# Finding a target band gap within crystals of space group P-4m2

The search covers 11 crystals of space group P-4m2. Goal: a band gap of 0.85 eV, within 0.10 eV. Each candidate is run separately with PBE+D3(BJ) in PySCF. Structures come from an earlier relaxation with PBEsol. Known in advance, the mean atomic mass of each candidate is listed below:

```
candidate  mean atomic mass (u)
GaAlAs2                      62
MgHgS2                       72
AlBP2                        25
Ga2AsP                       61
AlBN2                        16
GaAlSb2                      85
GaAl3As4                     56
KLiH2S2                      19
GaAlP2                       40
AlBAs2                       47
AlInAs2                      73
```

The choice rests on earlier results for crystals of space group P-4m2. There, the band gap is mostly smaller where the mean atomic mass is higher.

First up: MgHgS2. Result: 1.15 eV. The last result is above the target, so the search moves to a higher mean atomic mass. GaAlSb2, with 85 u, gives 0.48 eV. Linear estimate from the last two results: a mean atomic mass near 78 u. Of the remaining candidates, AlInAs2, at 73 u, comes nearest. Result: 0.73 eV. In total, three runs were made. Following the rule that guided the search, the results point to a mean atomic mass between 72 u and 73 u. No untried candidate has a mean atomic mass there. The closest one was AlInAs2, at 0.73 eV. This ends the search without a match.